Among 12 crystals of space group P2_1/c, we are looking for one whose minimum direct gap is 2.09 eV, to within 0.10 eV. Each candidate is calculated in turn with PBEsol in VASP.

For each candidate, the formation energy is already known from earlier calculations. The values are collected in the following table.

| candidate | formation energy (eV/atom) |
|---|---|
| KSb | -0.42 |
| WTeO6 | -1.55 |
| LuYAl2O6 | -3.18 |
| KAgO2 | -0.68 |
| ZrTiO4 | -3.30 |
| RbBSe3 | -0.54 |
| Zn3Sb2O8 | -1.34 |
| RbSeCF3 | -1.46 |
| ZrSiO4 | -3.03 |
| CsInS3 | -0.75 |
| RbTlBr4 | -1.03 |
| MgSc2GeO6 | -2.93 |

Among crystals of space group P2_1/c, a higher formation energy usually goes with a smaller minimum direct gap, according to earlier results. This helps us decide which candidate to try next. Our first calculation is for RbSeCF3, with a result of 3.74 eV. Too high. The next candidate should have a higher formation energy, so we pick RbBSe3, with -0.54 eV/atom, and get 1.60 eV. From a straight line through the previous two results, the target should sit at a formation energy near -0.75 eV/atom. The best match left is CsInS3, whose formation energy is -0.75 eV/atom, and it gives 2.05 eV. That makes this crystal the one we wanted, and the search is done.